The question is at what biaxial strain in the (010) plane the band gap of In6Te2Se3S (Cm) equals 0.302 eV, give or take 0.008 eV. Each run is a PBE+D3(BJ) calculation in Quantum ESPRESSO 7.5. Only a fixed set of settings can be run here: -4.5, -3, -1.5 and 0 %.

At 0 %, the result is 0.341 eV. Too high on the first run, at the edge of the range. Only one direction is left to search. With -3 %, the result is 0.254 eV. Going by a straight line through the last two results, the target should be near -1.3 %. At -1.5 %, the nearest setting, we get 0.307 eV. Close enough to the target of 0.302 eV. The search ends after three runs.